# Computational search for a given volume per atom in crystals of three elements

Among 14 crystals of three elements, one with a volume per atom of 26.313 Å³, within 0.500 Å³, is sought. The volume per atom is calculated for one candidate at a time at the SevenNet-0 level with SevenNet. The table below lists the previously known mean atomic mass of each candidate.

```
candidate              mean atomic mass (u)
Co2CuAg (P-6m2)                        72.3
TaBiO4 (I4_1/a)                        75.7
VCr2Sn (Heusler)                       68.4
Li8VO6 (R-3)                           13.5
MgCo3O4 (Cm)                           33.1
NaSbS2 (P4/mmm)                        52.2
Ti2CuAg (P3m1)                         66.8
ErCuSn (half-Heusler)                 116.5
GeSnO4 (P2)                            42.6
ZrHfMn (Imma)                         108.2
ZnCdO2 (R-3m)                          52.4
TiGe3O8 (P2/m)                         32.8
LuScTe2 (R-3m)                        118.8
InNiPd (P4/nmm)                        93.3
```

Earlier results for crystals of three elements show that a higher mean atomic mass mostly goes with a larger volume per atom, and this trend is used to guide the choice of candidates. For GeSnO4, chosen as the starting candidate, the volume per atom is found to be 17.014 Å³. As the result is too low, ZrHfMn is calculated next, its mean atomic mass of 108.2 u being higher. It yields 18.457 Å³. A higher mean atomic mass is sought next because the value is too low, and LuScTe2, with a mean atomic mass of 118.8 u, gives 26.649 Å³. The target of 26.313 Å³ is thus met by this crystal, and no further candidates were examined.